The task is to find the strain along [0001] under uniaxial stress at which TiNbAlC (P-3m1) has a volume per atom of 14.358 Å³, to within 0.020 Å³. The answer is sought through PET-OMat-S calculations in UPET 0.3.1. The settings open to calculation are restricted to -4.5, -3, -1.5 and 0 %.

At -4.5 %, the starting point, the result is 14.105 Å³. The last value was too low, and stretching a crystal usually gives it more volume. Accordingly, -1.5 % is tried next and yields 14.295 Å³.

From the last two runs, a linear estimate puts the target at about -0.5 %. At 0 %, the nearest setting to this, the result is 14.408 Å³. No available setting meets the target. Settings -1.5 % and 0 % are adjacent and bracket 14.358 Å³, yet both miss it by more than the tolerance. The nearer result, 14.408 Å³, comes from 0 %, and a straight line between the two results crosses the target at roughly -0.7 %.